At what biaxial strain in the (010) plane does the volume per atom of Li2GeO3 (Cmc2_1) come to 10.934 Å³, within 0.010 Å³? To answer this, we carried out PBE calculations with the unnamed plane-wave code. The setting can take only the values -0.5, 0, +0.5 and +1 %, and no other values were available for the calculations.

At 0 %, the first calculation yields 11.008 Å³. At this point the value is too high. It is known that stretching a crystal usually gives it more volume. Following this, we chose -0.5 %, which gives 10.937 Å³. This value is close enough to the target of 10.934 Å³, and no further runs are needed.